For ZrGa6W (C2/m), we look for the biaxial strain in the (010) plane that gives a strain normal to the plane of 1.10 % within 0.20 %. Each run is a calculation with MACE-MPA-0 in MACE. The setup permits calculations at -2, -1, +1 and +2 %, and no other values can be chosen.

The first run, at +1 %, gives -0.90 %. The value obtained so far is too low. Since a crystal that is stretched in a plane usually gets thinner across it, the next run uses -2 %, which gives 2.03 %. The last two runs suggest, by a linear estimate, a setting of about -1.0 %. The closest one available is -1 %, and it yields 0.98 %. This meets the target: at -1 %, the value is 0.98 %.

For reference, the following table summarises every run in the sequence in which it was performed.

```
strain (%)	normal strain (%)
1	-0.90
-2	2.03
-1	0.98
```